For Ta2Cd2O7 (Fd-3m), the aim is a band gap of 1.95 eV, within 0.01 eV, by adjusting the strain along [110] under uniaxial stress. Each run is calculated with PBEsol in SIESTA. Calculations are available only at 0, +1, +2 and +3 %.

A first calculation at 0 % gives 2.05 eV.

The first run, at the extreme end of the available settings, gives a value above the target, so only the settings on one side remain. The next is +2 %, which gives 1.98 eV.

Drawn through the last two runs, a straight line meets the target at about +2.9 %. The next run is at +3 %, the nearest setting, and gives 1.94 eV.

This falls within the tolerance, which concludes the search.